The task is to find the biaxial strain in the (010) plane at which WMo3N4 (Cm) has a density of 11.40 g/cm³, within 0.02 g/cm³. I use PBEsol in the unnamed plane-wave code for the calculations. Runs are available at -2.4, -1.6, -0.8 and 0 % and at no other setting.

At 0 %, the first result is 11.11 g/cm³. The current result is too low. I use the fact that stretching a crystal usually lowers its density to choose the side, and run -1.6 %. The result is 11.32 g/cm³. A straight line through the last two runs reaches the target at about -2.21 %. The nearest setting available is -2.4 %, and it gives 11.41 g/cm³. This meets the target of 11.40 g/cm³ within the tolerance, and the search stops.

Here are all of these runs in one table, in the order I carried them out.

| strain (%) | density (g/cm³) |
|---|---|
| 0 | 11.11 |
| -1.6 | 11.32 |
| -2.4 | 11.41 |